# Determination of the biaxial strain in the (100) plane at which CuAu7 (C2/m) attains a specified mean nearest-neighbour distance

Calculations with PBEsol in GPAW 26.7.0 are used to establish the biaxial strain in the (100) plane that gives CuAu7 (C2/m) a mean nearest-neighbour distance of 2.804 Å, to within 0.001 Å. Calculations are available only at the settings 0, +1, +2 and +3 %.

The search is begun at 0 %, where 2.812 Å is found. At the outermost setting used in the first run, the value came out too high, which leaves only the settings on one side. Of these, +1 % is taken next and gives 2.804 Å. The result agrees with the target, 2.804 Å, to within the tolerance. The search is therefore stopped.